## A screen of crystals that contain iridium by density

We looked for a crystal among 16 crystals that contain iridium whose density is 14.1 g/cm³, with a tolerance of 0.3 g/cm³. Each candidate was calculated in turn with LDA in SIESTA.

For every candidate the mean atomic mass is already known, and we list it here.

```
candidate             mean atomic mass (u)
IrSi (P2_13)                           110
IrWO4 (Cmmm)                            73
Sc3Ir2RuP3 (Amm2)                       79
VIrSi (half-Heusler)                    90
CoPtIr2Si4 (Pm)                         94
Al2CoIr (Heusler)                       76
Ir5Re3 (Pmm2)                          190
AlCuIr2 (P4/mmm)                       119
IrRu3 (Pmm2)                           124
Nb3Ir (Pm-3n)                          118
PtIr3SiGe3 (Pm)                        127
Al3PtRhIr (P4mm)                        95
Sr2IrO4 (I4/mmm)                        62
NbIr2RuO8 (Imm2)                        59
Ni2Ir2SiGe3 (Pm)                        93
Al6Cu4IrRu (P2/m)                       59
```

Earlier results for crystals that contain iridium show that those with a higher mean atomic mass mostly have a higher density. We used this to guide which candidate to try. We started with CoPtIr2Si4, which gives 11.6 g/cm³. This is lower than we want, so we went to Nb3Ir, whose mean atomic mass of 118 u is higher. We get 11.9 g/cm³. That falls short of the target. Moving to a higher mean atomic mass, we tried PtIr3SiGe3 at 127 u, which gives 14.0 g/cm³. This matches 14.1 g/cm³ within the tolerance, so the search is over.